**Finding among chlorine-doped crystals a crystal with a given change in volume per atom**

This search looks among 11 chlorine-doped crystals for one whose change in volume per atom equals 4.9 %, within 0.2 %. Candidates are calculated one after the other with PBE in VASP 6.6.1. Earlier calculations provide the distance to the site's neighbours for every candidate, as shown in the following table.

<table>
<tr><th>candidate</th><th>crystal structure</th><th>defect</th><th>mean distance to neighbours (Å)</th></tr>
<tr><td>LiCuAg6O4</td><td>I222</td><td>Cl-doped, cell of 24 atoms</td><td>2.600</td></tr>
<tr><td>Al2CO</td><td>Ima2</td><td>Cl-doped, cell of 32 atoms</td><td>2.405</td></tr>
<tr><td>Mg2SeS</td><td>F-43m</td><td>Cl-doped, cell of 32 atoms</td><td>2.694</td></tr>
<tr><td>Hf4C3N</td><td>P4/mmm</td><td>Cl-doped, +1.6% biaxial strain in the (001) plane, cell of 32 atoms</td><td>2.534</td></tr>
<tr><td>Mg2Cd3Te5</td><td>R3m</td><td>Cl-doped, cell of 30 atoms</td><td>2.876</td></tr>
<tr><td>MgZnO2</td><td>P3m1</td><td>Cl-doped, cell of 32 atoms</td><td>2.389</td></tr>
<tr><td>PbS</td><td>rock salt</td><td>Cl-doped, cell of 32 atoms</td><td>3.138</td></tr>
<tr><td>TeO3</td><td>R-3c</td><td>Cl-doped, cell of 32 atoms</td><td>2.401</td></tr>
<tr><td>Zn2CdS3</td><td>R3</td><td>Cl-doped, cell of 24 atoms</td><td>2.678</td></tr>
<tr><td>Bi2SeO2</td><td>I4/mmm</td><td>Cl-doped, cell of 25 atoms</td><td>3.604</td></tr>
<tr><td>Si2N2O</td><td>Cmc2_1</td><td>Cl-doped, cell of 30 atoms</td><td>2.222</td></tr>
</table>

Previous results for chlorine-doped crystals point to a common trend, in which candidates with a larger distance to the site's neighbours mostly have a smaller change in volume per atom. This trend is used to pick the next candidate.

The first calculation is for Cl-doped Hf4C3N. Its change in volume per atom comes out as 1.4 %. To bring the value up, the next candidate should have a smaller distance to the site's neighbours. The choice is Cl-doped MgZnO2, at 2.389 Å, which gives 5.2 %. The last two results, joined by a straight line, meet the target at a distance to the site's neighbours of about 2.400 Å. Of the remaining crystals, Cl-doped TeO3 (2.401 Å) is closest. It gives 5.3 %. The value for Cl-doped TeO3 went in the wrong direction, despite what the distance to the site's neighbours suggested. The distance to the site's neighbours alone does not fix the result, so the search carries on. Since the value is too high, a candidate with a larger distance to the site's neighbours is chosen next. This is Cl-doped Al2CO, whose distance to the site's neighbours is 2.405 Å, and its result is 4.8 %. This value matches 4.9 % within the tolerance, so this crystal is the one that was looked for.